We search 10 crystals that contain indium for a volume per atom of 12.949 Å³, with a tolerance of 0.800 Å³, calculating one candidate at a time with optB88-vdW in Quantum ESPRESSO.

The table below lists the mean atomic mass of each candidate, which is already known.

```
candidate      structure  mean atomic mass (u)
InN            rock salt                    64
ScAl2InN4            I-4                    34
GaInSb2             P3m1                   107
LiInTe2              R3m                    94
In2AgAsSe2         I-4m2                    95
Li2InPd            F-43m                    59
AlIn2P3            I-4m2                    58
In3As2P            I-4m2                    88
AlIn2As3           I-4m2                    80
AlInC       half-Heusler                    51
```

In earlier results for crystals that contain indium, crystals with a higher mean atomic mass have usually had a larger volume per atom. The search makes use of this trend. First, AlInC is calculated, giving a volume per atom of 16.900 Å³. The result is above the target, so we move to a crystal with a lower mean atomic mass. We choose ScAl2InN4 (34 u), which gives 12.694 Å³. That is within the tolerance, so the search ends here after two runs.